My aim was to find a crystal among 15 crystals that contain tin with a band gap of 0.35 eV, allowing a deviation of 0.07 eV. Each candidate was calculated separately with PBE in Quantum ESPRESSO 7.5. The crystal structures used here had already been relaxed with r2SCAN. Since the mean atomic mass was already available for all candidates, I collected it in this table.

```
candidate    structure  mean atomic mass (u)
GeSnSeS            R3m                    76
Li2Sn5          P4/mbm                    87
Al2SnPbO6          R32                    48
Sn3N4            Fd-3m                    59
HfTiSn2O6        Fm-3m                    56
SrCaSn2O6        Fm-3m                    46
Ge4SnPb          I-4m2                   103
ZrHfSn2O8          P-1                    53
Si2GeSn             Cm                    62
Ge3Sn               Cc                    84
Si2Ge3Sn2C          Pm                    65
Cs2SnI4BrCl       I4mm                   112
SrAl2SnO6          R32                    36
Ge5SnN8           R-3m                    42
Ge2Sn3              Cm                   100
```

Earlier results for crystals that contain tin show that those with a higher mean atomic mass mostly have a smaller band gap. I used this to guide my choice. For Ge2Sn3, the first candidate, I got a band gap of 0.00 eV. The value was too low. I therefore picked Li2Sn5, with a lower mean atomic mass of 87 u, and got 0.00 eV. This was too low, so I chose a crystal with a lower mean atomic mass next: GeSnSeS, whose mean atomic mass is 76 u. It gave 0.33 eV. I took this crystal as the answer, having made three runs.